The search looks for the biaxial strain in the (001) plane that brings the mean nearest-neighbour distance of Sn5PbO6 (P4mm) to 2.2334 Å within 0.0020 Å, using rev-vdW-DF2 calculations in VASP. The available settings are -1.5, 0, +1.5 and +3 %. Runs at other settings are not possible.

Run 1 at 0 %: 2.2489 Å. The value is too high, and stretching a crystal usually moves its atoms apart. The next setting is therefore -1.5 %, with a result of 2.2341 Å. The result lies within the tolerance of the target, and the search stops after two runs.